To find the pressure at which Si2GeO6 (C222) has a minimum direct gap of 4.476 eV (within 0.010 eV), I ran a series of LDA calculations in SIESTA. Structural relaxation was carried out separately, with PBEsol, prior to these calculations. Calculations can only be run at the following settings: 0, 3, 6 and 9 GPa.

At 0 GPa, the calculation gives 4.268 eV.
An extreme setting was used first, and the value it produced is too low. The remaining options are all on one side, so the next run is at 3 GPa, with the result 4.396 eV.
Linearly, the target would be reached at about 4.9 GPa. The nearest setting available is 6 GPa, and it yields 4.479 eV.
The result is within the tolerance, which ends the search after three runs.

For completeness, the runs are listed here in the order in which they were done.

```
pressure (GPa)	minimum direct gap (eV)
0	4.268
3	4.396
6	4.479
```